I wanted to find the strain along [001] under uniaxial stress at which Cd3Te2Se (Cm) has a transverse strain of -0.16 % (tolerance 0.03 %), so I ran LAMMPS with bond-order at several settings. Any run I do has to be at one of -1, -0.5, +0.5 and +1 %, as no other settings are possible.

At -0.5 %, the first result was 0.16 %. The value so far was too high. Since a crystal that is stretched in one direction usually shrinks across it, I knew which side to go to, and the next run at +0.5 % gave -0.18 %. Close enough to the target, so I stopped here. From an interpolation between the runs, I'd put the point of exactly -0.16 % at roughly +0.441 %.